### Finding a crystal with the wanted effective hole mass among crystals of three elements

Goal: find which of 8 crystals of three elements comes to an effective hole mass of 0.434 mₑ, within 0.050 mₑ. I ran WC in Elk, one candidate after another. Structure relaxation was done earlier with r2SCAN, and I kept those structures here. I collected the band gap of the candidates from earlier calculations in this table:

```
candidate	structure	band gap (eV)
Sr3PbO4	Pm-3m	1.5
PbTiO3	cubic perovskite	1.6
AlInO3	R-3	2.6
BaClF	P4/nmm	5.3
Hf2SN2	P-3m1	0.8
TiSnO3	cubic perovskite	1.0
Al3Sb2As	I-4m2	0.9
KLi2Sb	Heusler	1.5
```

I chose the next candidate using a trend from earlier results for crystals of three elements: where the band gap is larger, the effective hole mass is mostly larger as well.

I began with BaClF and got 1.504 mₑ.

Since the result is above the target, I picked PbTiO3, with a smaller band gap of 1.6 eV. Its result is 0.422 mₑ.

This crystal is the match, and the search is finished after two runs.